Which of 11 crystals that contain chromium reaches a formation energy of −1.52 eV/atom, within 0.06 eV/atom, is settled by calculation. With PBE in Quantum ESPRESSO, the candidates are treated one at a time.

The mean atomic mass is already known for all candidates. It is listed in the following table.

```
candidate           mean atomic mass (u)
Cr6RhRuN2 (P4/mmm)                  54.4
CrMoB2 (I4_1md)                     42.4
Cr2Te3 (R-3)                        97.4
CrInH2O4 (Pm)                       29.1
CrWO6 (P4/mmm)                      41.5
Sr2MnCrO6 (P4/mmm)                  37.8
TiNbCr2N2 (P4mm)                    45.5
CrW3N4 (P3m1)                       82.4
ZrCrRu2 (P4/mmm)                    86.3
Ti2CrCN2 (P-3m1)                    31.3
CrCoO3 (R32)                        31.8
```

Within crystals that contain chromium, earlier results show a higher mean atomic mass mostly paired with a higher formation energy, and this is what guides the choice here.

1. The search starts with Ti2CrCN2. Its formation energy is −1.04 eV/atom.
2. Too high. Following the rule of thumb, we choose CrInH2O4, whose mean atomic mass of 29.1 u is lower, and find −1.47 eV/atom.

Its result lies within the tolerance of the target, so this is the crystal sought, found after two runs.